Strain along [110] under uniaxial stress required for a target volume per atom in SiO2 (P4_32_12)

We want to find the strain along [110] under uniaxial stress that brings the volume per atom of SiO2 (P4_32_12) to 14.874 Å³, within 0.030 Å³. The volume per atom is calculated with PBE, using GPAW. Runs are possible at -2, -1, 0, +1 and +2 % and at no other setting.

The first run, at -1 %, gives 15.033 Å³.

The value so far is too high. Since stretching a crystal usually gives it more volume, the next run moves to -2 %, which gives 14.885 Å³. That result is close enough to 14.874 Å³, and the search stops.